Which of 13 crystals of two elements has a density of 7.66 g/cm³, within 0.30 g/cm³? To find out, we calculate the density with PBE in VASP for one candidate after another.

The mean atomic mass of each candidate is already known and is listed below.

```
candidate     structure  mean atomic mass (u)
Cu2Rh            P6/mmm                    77
SrTa             P4/mmm                   134
Bi2Te            P42_12                   182
TlO2               Pmmm                    79
Si2C               P2_1                    23
GeSe3            I4/mmm                    77
TmI4             I4/mmm                   135
LuBe3        Cu3Au type                    51
Be2Au      antifluorite                    72
Zr2P3             P-3m1                    55
GaP2           fluorite                    44
Ta5N             P4/mmm                   153
AlO5               R-3m                    18
```

For crystals of two elements, earlier results suggest that a higher mean atomic mass usually comes with a higher density, and the search follows this.

Starting with TmI4, we obtain 4.88 g/cm³. The value lies below the target. The next candidate, Bi2Te, has a higher mean atomic mass of 182 u and yields 7.46 g/cm³. This crystal is the one the search was for. It took two runs to find it.